The task: find the biaxial strain in the (0001) plane that gives AlN (wurtzite) a strain normal to the plane of -1.02 %, within 0.09 %. We calculate with PET-OMAD-S+D3(BJ) in UPET. Our data set gives results at -1.5, -0.75, +0.75 and +1.5 % only.

Run one uses -0.75 % and yields 0.40 %.

Our current result is too high. Because a crystal that is stretched in a plane usually gets thinner across it, we choose +1.5 % next. That run gives -0.98 %.

This is close enough. We end the search here.